It is to be determined at which pressure the band gap of FeC5O5 (C2/c) reaches 3.81 eV, within 0.02 eV. This is answered by calculations with r2SCAN+D3(BJ) in the unnamed code. No setting other than 0, 1.5, 3 and 6 GPa can be used in a run.

The first run is made at 6 GPa and gives 3.67 eV. With the first run made at a limit of the range and its value too low, settings on only one side are left for consideration. 1.5 GPa is selected next. The result is 3.77 eV. A linear estimate places the target at about -0.3 GPa. Since 0 GPa is the nearest setting available, the next run is made there, with a result of 3.87 eV. The search is closed without a setting that meets the tolerance. For 0 GPa and 1.5 GPa, neighbouring settings, the results enclose the target of 3.81 eV, but both miss it by more than allowed. 1.5 GPa gives the closer result, 3.77 eV. From a linear fit through the two results, about 0.9 GPa is estimated for the target.

The runs described in this section are collected below in the sequence in which they were made.

```json
[
  {"pressure (GPa)": 6, "band gap (eV)": 3.67},
  {"pressure (GPa)": 1.5, "band gap (eV)": 3.77},
  {"pressure (GPa)": 0, "band gap (eV)": 3.87}
]
```